**The strain along [0001] under uniaxial stress at which LiAlO2 (R-3m) reaches a given volume per atom**

At which strain along [0001] under uniaxial stress does the volume per atom of LiAlO2 (R-3m) reach 7.84 Å³, within 0.01 Å³? Calculations with PET-OMat-S+D3(BJ) in UPET answer this. Calculations are available only at the following settings: -1.5, -1, -0.5 and 0 %.

A first calculation at 0 % yields 7.95 Å³. It helps here to recall that stretching a crystal usually gives it more volume. The value obtained so far is too high, so the next run uses −1 %, on the side this indicates, and yields 7.88 Å³. By a linear estimate from the two latest runs the target lies at about −1.57 %, so the next run is made at −1.5 %, the nearest setting available. It gives 7.84 Å³. With this result inside the tolerance, the search is complete. It took three runs.